This search determines the strain along [100] under uniaxial stress that brings the volume per atom of LiMnTeSe (Cm) to 23.982 Å³, within 0.020 Å³. Calculations use PBEsol and are performed in VASP. Runs are available only at the following settings: -3, -1.5, 0, +1.5 and +3 %.

At -3 %, the calculated value is 23.891 Å³. As stretching a crystal usually gives it more volume, a value that is too low indicates on which side to continue. The next run uses 0 % and yields 24.067 Å³. From a linear estimate the target lies at about -1.4 %. At -1.5 %, the nearest available setting, the value is 23.970 Å³. This meets the target within the tolerance, which concludes the search.

The following table lists the runs above in the order in which they were made.

\begin{tabular}{lr}
\hline
strain (\%) & volume per atom (Å³) \\
\hline
-3 & 23.891 \\
0 & 24.067 \\
-1.5 & 23.970 \\
\hline
\end{tabular}